This page tracks a search for the biaxial strain in the (010) plane that brings the in-plane stress of Co2Sb2SO (Pm) to 2.870 GPa within 0.300 GPa, with each run done in VASP at the PBE level. Only the settings -1.5, -0.75, +0.75 and +1.5 % are available for runs, so the search is limited to these.

The search begins at -1.5 %, where the value is -3.156 GPa. Our current value is too low. Physics points the way here: more stretching needs more tensile stress. Following that, we moved to -0.75 % and obtained -1.552 GPa. Drawing a straight line through the last two results puts the target near +1.32 %, so we run at +1.5 %, the closest setting available, and get 2.816 GPa. The result is within the tolerance, which completes the search after three runs.